This section seeks the biaxial strain in the (0001) plane at which LuTlPI (R3m) attains a density of 7.507 g/cm³, to within 0.020 g/cm³, using PBE+D3(BJ) as implemented in SIESTA 5.4.2. Calculations are available only at -3.6, -2.4, -1.2 and 0 %, so the answer can be given only in terms of these settings.

The first run, at -2.4 %, gives 7.628 g/cm³.

It is established that stretching a crystal usually lowers its density. As the value found up to this point is too high, the search continued at -1.2 %, where the calculation gave 7.504 g/cm³. With this value inside the tolerance, the search is complete, having taken two runs in total.